We sought the share of Si replaced by Sb at which the distance to the site's neighbours of Ti2WMoSi4 (Pmm2) reaches 2.967 Å to within 0.009 Å, using SevenNet-0 calculations in SevenNet. Runs are available at 0, 6.25, 12.5 and 25 % and at no other settings.

The first calculation, at 6.25 %, gave 2.932 Å. The result lies below the target. To establish the trend, a second point was calculated at 0 %, giving 2.791 Å. Since the change was in the wrong direction, the next run was placed on the other side, at 25 %, which yielded 2.969 Å. With this value inside the tolerance, the search was concluded. Interpolating the results, a value of exactly 2.967 Å would be expected at approximately 23.99 %.